This experiment searches 9 crystals of the NiAs type for a lattice parameter a of 4.3816 Å, with a tolerance of 0.0400 Å. The lattice parameter a of each candidate is obtained separately with PET-OMat-S in UPET. For each candidate the mean atomic mass is known in advance. The table gives these values.

| candidate | mean atomic mass (u) |
|---|---|
| InAs | 94.9 |
| ZrGe | 81.9 |
| PdPb | 156.8 |
| CoAs | 66.9 |
| GaN | 41.9 |
| AlAs | 51.0 |
| GaAs | 72.3 |
| YSb | 105.3 |
| BAs | 42.9 |

For crystals of the NiAs type, previous results show that the lattice parameter a is mostly larger where the mean atomic mass is higher. The next candidate is chosen with this in mind.

1. The calculation of GaAs, as first candidate, yields 3.7122 Å.
2. Since the value lies below the target, YSb is chosen for its higher mean atomic mass of 105.3 u. Its result is 4.3655 Å.

This is the crystal that was sought, and the search ends.